Calculations with r2SCAN, performed in VASP 6.6.1, are used to determine the pressure at which the mean nearest-neighbour distance of Pt3Sn (Cu3Au type) equals 2.8383 Å to within 0.0010 Å. Calculations are available only at the following settings: 0, 2.5, 5 and 7.5 GPa.

The first run, at 0 GPa, gives 2.8493 Å. The result up to this point is too high. Given that pressure usually brings the atoms closer together, the setting 5 GPa is examined next. It gives 2.8293 Å. According to a linear estimate based on the last two runs, the target should be met at about 2.8 GPa. At 2.5 GPa, the nearest setting that can be used, the result is 2.8390 Å. The target of 2.8383 Å is thereby met within the tolerance, and the search stops here.